Selecting a crystal with a target density from crystals that contain sulfur

Calculations with PET-OMat-S in UPET are used to search 11 crystals that contain sulfur for one whose density comes to 4.740 g/cm³, allowing a deviation of 0.100 g/cm³, with one candidate calculated at a time. Already known for each candidate is the mean atomic mass, which the following table lists.

```
candidate         structure  mean atomic mass (u)
NaCrTeS4               P2/m                 47.26
Sn4TeSe2S              Pmmm                 99.06
Cd5Te4S                 R3m                110.45
Ag2S                   Cmcm                 82.60
InCu6AuS4               R-3                 68.44
NdFeS3     cubic perovskite                 59.25
MgZn2S3               I-4m2                 41.87
Cd3SeS2                P3m1                 80.05
Ga2TeS                 Fmmm                 74.78
MgCdHgS3               P3m1                 72.25
InS               NiAs type                 73.44
```

Among crystals that contain sulfur, a higher mean atomic mass has mostly gone together with a higher density in earlier results, which provides a guide for the search.

1. The search begins with Cd3SeS2, whose density comes out as 4.859 g/cm³.
2. With the value too high, the next choice is Ga2TeS, which has a lower mean atomic mass of 74.78 u and gives 4.786 g/cm³.

With this result, the crystal in question is identified as the one that was sought, after two runs in total.